Using PBE in CP2K 2026.2, we calculate the formation energy of 11 crystals of space group C2/m one by one until a value of -1.49 eV/atom, within 0.07 eV/atom, turns up. The candidates and their mean nearest-neighbour distance, as found in earlier calculations, are these:

```
candidate  mean nearest-neighbour distance (Å)
Ge5Sn                                   2.5246
InCuTe2                                 2.8858
La4C2N5                                 1.9303
Ti3CN2                                  2.1246
Y6TaNbO14                               2.0969
Ta2Nb2CN3                               2.2015
TaNb3C4                                 2.2268
TaCr5N6                                 2.0266
Ga2O3                                   1.8973
InCo2CuO4                               1.9787
Sc3GaN4                                 2.2089
```

Among crystals of space group C2/m, a larger mean nearest-neighbour distance has mostly gone with a higher formation energy in earlier results, and this guides which candidate we try.

The first candidate is Ta2Nb2CN3, with a formation energy of -1.08 eV/atom. The last value is too high. A smaller mean nearest-neighbour distance points to Y6TaNbO14, at 2.0969 Å, which gives -3.41 eV/atom. Because the result is too low, Ti3CN2 is calculated next. Its mean nearest-neighbour distance of 2.1246 Å is larger, and it yields -1.53 eV/atom. That matches the target within the tolerance. This crystal is the one we were looking for.